## Among crystals of space group P-3m1, a crystal with the right mean nearest-neighbour distance

Among 13 crystals of space group P-3m1, the search looks for one whose mean nearest-neighbour distance comes to 2.25 Å, give or take 0.03 Å, calculating candidates one by one with PET-OMAD-S in UPET. The mean atomic mass of all candidates is already available and is shown below.

| candidate | mean atomic mass (u) |
|---|---|
| KAgBr2 | 76.69 |
| TaNbC2 | 74.47 |
| Sc3Au2Rh | 105.29 |
| AlAg | 67.43 |
| Ti2VC3 | 30.45 |
| Al2InNi3 | 57.48 |
| Ga3Ni2 | 65.31 |
| Ta2Nb2BC | 95.09 |
| ZrCu2P2 | 56.05 |
| Li2AuCl3 | 52.87 |
| Cs2RbCl3 | 76.27 |
| TaAl | 103.97 |
| ZrHfTiN3 | 59.93 |

For crystals of space group P-3m1, previous calculations show that those with a higher mean atomic mass usually also have a larger mean nearest-neighbour distance, and the search makes use of this trend.

The calculation begins with Sc3Au2Rh and returns 2.79 Å. Since the value is above the target, the search moves to a crystal with a lower mean atomic mass, namely TaNbC2 (74.47 u), which gives 2.25 Å. The result sits close enough to the target to settle the matter, and the search ends with this crystal after two runs.